### Search over biaxial strain in the (001) plane for a given density of CuCl2 (C2/m)

Aim: find the biaxial strain in the (001) plane at which the density of CuCl2 (C2/m) reaches 3.60 g/cm³, within 0.01 g/cm³. Calculations with PBE+D3(BJ) in Quantum ESPRESSO 7.5 answer this. The available settings are -2.25, -1.5, -0.75 and 0 %. No other setting can be run.

The first run, at 0 %, gives 3.48 g/cm³. Result so far: too low. From physics, stretching a crystal usually lowers its density. The search therefore continues with -1.5 %, which gives 3.55 g/cm³. Drawing a straight line through the last two results points to about -2.57 %. The next run is at -2.25 %, the nearest possible. It gives 3.60 g/cm³. This is close enough. The search stops.

Each run described above appears in the table, in the order in which it was made.

```
strain (%)  density (g/cm³)
0                      3.48
-1.5                   3.55
-2.25                  3.60
```